### Finding the biaxial strain in the (001) plane at which Mg14SiBi (Amm2) reaches a target volume per atom

At which biaxial strain in the (001) plane does the volume per atom of Mg14SiBi (Amm2) reach 23.2 Å³, within 0.1 Å³? This section answers the question with PBE calculations in VASP. Calculations are available only at -1.5, -0.75, 0, +0.75 and +1.5 %.

The search starts at 0 %, where the result is 22.7 Å³. It is known that stretching a crystal usually gives it more volume. Given a result that is too low, the search continued with +0.75 %, which gave 22.9 Å³. From a linear estimate through the last two points, the target lies at about +1.88 %. The next run therefore uses +1.5 % and gives 23.2 Å³. With this result inside the tolerance, the search is complete.